# Locating a desired density among crystals that contain calcium

To find a crystal with a density of 3.78 g/cm³ (tolerance 0.10 g/cm³) among 11 crystals that contain calcium, we calculated candidates individually with r2SCAN+rVV10 in VASP.

For every candidate, the mean atomic mass is available beforehand, as listed below.

```
candidate,mean atomic mass (u)
CaIrN2 (R-3m),65.1
CaMgF4 (R-3m),23.4
CaAgI3 (cubic perovskite),105.7
CaO (CsCl type),28.0
CaSiH6 (Amm2),9.3
CaSe (CsCl type),59.5
CaZnI4 (P4/mmm),102.2
CaSiH6 (P4/mmm),9.3
Ca2PtS3 (P-6m2),61.9
CaCuI3 (cubic perovskite),96.9
CaSiH6 (R-3m),9.3
```

Among crystals that contain calcium, a higher mean atomic mass has mostly gone with a higher density in earlier results. The search was guided by this relation.

We began with CaSiH6 (R-3m), whose density comes out as 1.81 g/cm³. Being too low, the value calls for a higher mean atomic mass. For CaSe, with 59.5 u, the result is 4.15 g/cm³. Next, CaO was chosen for its lower mean atomic mass of 28.0 u, since the previous value was too high. It yields 3.82 g/cm³. Accordingly, this is the crystal being sought, found after three runs.